Task: find which of 11 crystals that contain gallium has an effective electron mass of 0.35 mₑ within 0.02 mₑ, calculating the effective electron mass with GLLB-SC in GPAW for one candidate at a time. The crystal structures were relaxed beforehand with LDA. The table lists the band gap of every candidate, as known from earlier calculations.

| candidate | band gap (eV) |
|---|---|
| Ga2O3 (C2/m) | 4.87 |
| Al3GaSbAs3 (Cm) | 1.64 |
| GaIn2P3 (Cm) | 1.74 |
| Ga3AlN4 (P3m1) | 4.03 |
| Al2GaInO6 (Cm) | 5.16 |
| GaN (wurtzite) | 3.44 |
| GaInN2 (Pmc2_1) | 1.49 |
| Sc2AlGaO6 (P-6m2) | 5.99 |
| AlGaIn2As4 (Pmm2) | 1.06 |
| GaInO3 (P6_3/mmc) | 3.82 |
| GaPO4 (P3_121) | 8.21 |

In earlier results for crystals that contain gallium, band gaps and effective electron masses mostly rise together, a larger band gap going with a larger effective electron mass. This guides the choice.

The first candidate is GaIn2P3, with an effective electron mass of 0.12 mₑ.

The result is too low. Ga2O3, with the larger band gap of 4.87 eV, follows and gives 0.30 mₑ.

By a straight line through the last two results, the target lies at a band gap of about 5.74 eV, so Sc2AlGaO6 (5.99 eV) is next: 0.64 mₑ.

A straight line through the last two results puts the target at a band gap of about 5.03 eV. Nearest among those left is Al2GaInO6 (5.16 eV), which gives 0.36 mₑ.

This crystal is therefore the answer, found after four runs.